In search of the right biaxial strain in the (001) plane: the band gap of GeSn3O8 (C2/m)

Using PBEsol in VASP, I looked for the biaxial strain in the (001) plane at which the band gap of GeSn3O8 (C2/m) equals 0.81 eV to within 0.02 eV. Only the following settings could be computed: 0, +1, +2 and +3 %.

At +2 %, the result is 0.65 eV. Too low, but a single run does not show which way the value moves. A second run at +3 % gives 0.56 eV. Fitting a straight line to the last two runs points to about +0.2 %. The nearest setting, 0 %, gives 0.88 eV. The linear estimate from the last two runs is about +0.7 %. The nearest setting I can use is +1 %, which gives 0.76 eV. Here the search comes up empty. The results for 0 % and +1 %, two neighbouring settings, lie on either side of the target of 0.81 eV, but both fall outside the tolerance. +1 % is the closer, giving 0.76 eV, and a straight line between the two reaches the target near +0.6 %.